## Setting the lattice parameter c of Ga4InAs5 (R3m) through the pressure

Which pressure brings the lattice parameter c of Ga4InAs5 (R3m) to 48.67 Å within 0.08 Å? GFN1-xTB runs in tblite decide it. Settings other than 0, 2, 4 and 8 GPa cannot be run.

Run 1, at 0 GPa, gives 50.18 Å. The value is too high. Since pressure usually shortens the lattice parameters, the next setting is 2 GPa, which gives 49.70 Å. The last two points, joined by a straight line, give about 6.3 GPa. Closest available is 8 GPa, giving 48.64 Å. This lies within tolerance. No further runs are needed.